## Finding the biaxial strain in the (100) plane that gives Au3Pd2Ir (C2/m) the wanted mean nearest-neighbour distance

We looked for the biaxial strain in the (100) plane at which the mean nearest-neighbour distance of Au3Pd2Ir (C2/m) comes to 2.7439 Å, give or take 0.0020 Å. All runs were done with PET-OMAD-S in UPET. Runs exist for -2.4, -1.6, -0.8 and 0 % and for no other settings.

The search begins at 0 %, with a result of 2.7710 Å.

The value so far is too high. Since stretching a crystal usually moves its atoms apart, the next setting to try is −1.6 %, which gives 2.7426 Å.

This lands within the tolerance around the target of 2.7439 Å, so no further runs are needed.

For exactly 2.7439 Å, interpolation between the runs suggests about −1.527 %.